The task was to identify, among 11 crystals that contain iron, a crystal with a maximum atomic spin moment of 3.8 μB ± 0.1 μB. I calculated candidates one by one using LDA in VASP 6.6.1. Before these calculations, I relaxed all structures with r2SCAN.

From earlier calculations I already have the density of states near the Fermi level for every candidate, as shown in the following table.

```
candidate      structure  DOS within 0.2 eV of the Fermi level (states/eV per atom)
Sc2Zn4FeGe2       I4/mmm                                                      0.530
TaFeO4              Cmmm                                                      0.484
MnFeNi3Pd3          Pmmm                                                      0.756
V2Zn5Fe            P-4m2                                                      0.792
FeCo3Ge             Cmcm                                                      1.134
BaYFe2O5          P4/mmm                                                      0.513
Fe7Ni2             P-31m                                                      1.248
SrYFe2O5          P4/mmm                                                      0.493
Ti2FeCoSb2           R3m                                                      1.084
Fe2NiSe4            C2/m                                                      1.030
Ba2Fe2Se2Br2O     I4/mmm                                                      0.703
```

To choose among the candidates, I rely on earlier results for crystals that contain iron, which show that those with a higher density of states near the Fermi level mostly have a smaller maximum atomic spin moment.

My first calculation was for FeCo3Ge. It gave 2.6 μB.

Since the value falls short of the target, I took V2Zn5Fe, whose density of states near the Fermi level is lower at 0.792 states/eV per atom. The result was 0.0 μB.

Against the rule of thumb, V2Zn5Fe moved away from the target. Since the density of states near the Fermi level does not decide everything, I carried on. To bring the value up, I picked TaFeO4, with a lower density of states near the Fermi level (0.484 states/eV per atom), and got 3.8 μB.

The calculation for TaFeO4 gave 3.8 μB, which meets the target of 3.8 μB. The search took three runs.